Finding the biaxial strain in the (0001) plane at which AlInAsP (P3m1) reaches a target band gap

To determine at which biaxial strain in the (0001) plane the band gap of AlInAsP (P3m1) comes to 1.125 eV (within 0.004 eV), we performed a series of r2SCAN calculations with GPAW. The geometries were taken from earlier relaxations performed with PBE. Runs can be carried out only at -2.4, -1.6, -0.8 and 0 %, with no intermediate settings.

We began at 0 %, which yields 1.136 eV. With the first run placed at one end of the range of settings and its result too high, all remaining candidates lie on a single side. Among them, -1.6 % comes next, and it gives 1.093 eV.

The target thus lies between the results at -1.6 % and 0 %, so the next run was made at -0.8 %, between the two, giving 1.125 eV. The target is met at -0.8 %, where we obtain 1.125 eV, after a total of three runs.